# The biaxial strain in the (0001) plane at which Al2GaInO6 (R3) attains a prescribed minimum direct gap

At which biaxial strain in the (0001) plane does the minimum direct gap of Al2GaInO6 (R3) come to 2.970 eV, within a tolerance of 0.030 eV? Calculations with PBE+D3(BJ), carried out in GPAW 26.7.0, are used to answer this. The calculations were performed on crystal structures that had first been relaxed with PBE. Runs were possible at -1.2, 0, +1.2 and +2.4 % only, and the discussion below is confined to these settings.

Beginning at 0 %, the first run returns 3.140 eV. This value is above the target, and a single run does not reveal in which direction the setting should change. A second calculation is therefore made at +2.4 %, giving 2.715 eV.

The straight line defined by the last two results crosses the target at roughly +1.0 %. The run at +1.2 %, the nearest setting, gives 2.960 eV. This is sufficiently close to the target value of 2.970 eV, and the search ends here.